The hunt through crystals that contain strontium for a given elastic constant C12

One by one, 13 crystals that contain strontium can be calculated with SevenNet-l3i5 in SevenNet. The question is which of them has an elastic constant C12 of 88.6 GPa, within 5.0 GPa.

Each candidate's volume per atom has been calculated before. The values are as follows.

| candidate | structure | volume per atom (Å³) |
|---|---|---|
| Sr3ZrNb2O9 | P-3m1 | 14.0 |
| Sr4Al6O13 | I-43m | 16.7 |
| BaSrHfTiO6 | F-43m | 13.6 |
| SrCa2As2 | P-3m1 | 31.2 |
| Sr2CdReO6 | Fm-3m | 14.4 |
| Ba2SrTi3O9 | P-3m1 | 12.8 |
| Sr5AlHg4 | P4/mmm | 32.1 |
| SrMg | CsCl type | 36.8 |
| SrCaCu2O4 | P4/mmm | 12.8 |
| SrAl2 | cubic Laves | 23.7 |
| BaSrHf2S6 | P-6m2 | 25.2 |
| SrZrAl2O6 | P4/mmm | 10.3 |
| Sr2HfTiO6 | P4mm | 13.4 |

Within crystals that contain strontium, earlier results link a larger volume per atom to a lower elastic constant C12 in most cases. That link steers the choice.

1. The search starts with SrCa2As2, whose elastic constant C12 turns out to be 33.2 GPa.
2. The result lies below the target. We move to a crystal with a smaller volume per atom, Sr4Al6O13 (16.7 Å³), and get 65.5 GPa.
3. The value falls short, which calls for a smaller volume per atom. Next comes Ba2SrTi3O9, with 12.8 Å³, and it yields 98.6 GPa.
4. A straight-line estimate from the last two runs calls for a volume per atom of around 14.0 Å³. Next comes Sr3ZrNb2O9, the nearest remaining candidate at 14.0 Å³, which gives 113.0 GPa.
5. Contrary to the rule of thumb, Sr3ZrNb2O9 lands further from the target, a sign that volume per atom alone does not decide the outcome. We go on. Since the result is too high, the search turns to Sr2CdReO6, whose volume per atom is larger at 14.4 Å³. Its result is 86.3 GPa.

The value lies within the tolerance, which makes this crystal the answer to the search.